Search for a chosen band gap among crystals that contain nitrogen

A band gap of 2.41 eV, within 0.09 eV, is sought among 10 crystals that contain nitrogen. Candidates are calculated one after another with PBE in CP2K 2026.2. Structure relaxation was done earlier, with PBEsol.

The table lists the candidates with their known mean atomic mass.

| candidate | mean atomic mass (u) |
|---|---|
| Hf2Mo2CN3 (P-6m2) | 75.36 |
| Al2Ga3InN6 (P3m1) | 38.50 |
| GaInN2 (R-3m) | 53.14 |
| TiSiN2O (Cc) | 23.99 |
| Si3C3N8 (P-6) | 16.60 |
| HfTi3N4 (C2/m) | 47.26 |
| Sc5GaN6 (P-6m2) | 31.55 |
| MoN (I4/mmm) | 54.98 |
| Y2Sc3N5 (I4/mmm) | 38.27 |
| ZrV2N3 (Immm) | 39.19 |

In crystals that contain nitrogen, the mean atomic mass and the band gap mostly move in opposite directions, as earlier results show. Those with a higher mean atomic mass thus tend to have a smaller band gap. This guided the search.

The first calculation, for MoN, gives 0.00 eV. The result is too low. The next crystal, Si3C3N8, has a lower mean atomic mass of 16.60 u. It yields 2.37 eV. The search ends with Si3C3N8. Its value of 2.37 eV meets the target.